Finding a suitable minimum direct gap among crystals that contain sulfur

I wanted to find out which of 10 crystals that contain sulfur had a minimum direct gap of 2.7 eV, within 0.1 eV. The candidates were calculated one at a time with r2SCANh in VASP. Before these calculations, all structures had been relaxed with r2SCAN.

For all candidates, the mean atomic mass was already available, as shown in the table.

```
candidate	mean atomic mass (u)
Hg2SeS (P3m1)	128
MgHg3S4 (Pm)	94
TlBiS2 (R-3m)	119
BeSO4 (I-4)	18
Zn2Cd2SeS3 (R3m)	66
Ga2CuAsS2 (I-4m2)	57
AlCuS2 (P6_3/mmc)	39
Cd2SeS (P3m1)	84
Ga2CuPS2 (I-4m2)	50
CuInS2 (P-4m2)	61
```

Earlier results showed a trend for crystals that contain sulfur: those with a higher mean atomic mass mostly had a smaller minimum direct gap. This guided which candidate was tried.

First, Zn2Cd2SeS3 was calculated, giving a minimum direct gap of 1.5 eV.

Since the result was below the target, I moved to a lower mean atomic mass and took Ga2CuPS2 (50 u). This gave 1.5 eV.

Because the result was too low, the search turned to a lower mean atomic mass. AlCuS2, with a mean atomic mass of 39 u, gave 2.7 eV.

This identified the crystal that had been sought, so no more candidates were checked.